Sought: a crystal among 13 crystals that contain phosphorus with a volume per atom of 23.7 Å³, to within 0.6 Å³. Calculations use LDA in ABINIT, one candidate after another.

The mean atomic mass of each candidate is already known:

\begin{tabular}{lr}
\hline
candidate & mean atomic mass (u) \\
\hline
In4SbP3 (P-43m) & 84 \\
Al2InSbP2 (I-4m2) & 59 \\
Ga3InP4 (P-43m) & 56 \\
Mg3PN (Pm-3m) & 24 \\
In4BiP3 (P-43m) & 95 \\
InB2PN2 (P3m1) & 33 \\
GaIn3P4 (P-43m) & 67 \\
In4AsP3 (P-43m) & 78 \\
Al3As2P (I-4m2) & 44 \\
Zr2PC (R-3m) & 56 \\
In3AsP2 (P3m1) & 80 \\
In3SbP2 (I-4m2) & 88 \\
Mo3P2C (R32) & 60 \\
\hline
\end{tabular}

Within crystals that contain phosphorus, mean atomic mass and volume per atom mostly rise together in earlier results, with a higher mean atomic mass giving a larger volume per atom. This guides which candidate comes next. In4AsP3 comes first. Its volume per atom is 25.3 Å³. The result is too high. Next is GaIn3P4, whose mean atomic mass is lower at 67 u, and it gives 23.3 Å³. Its result matches the target of 23.7 Å³ within the tolerance, and the search stops after two runs.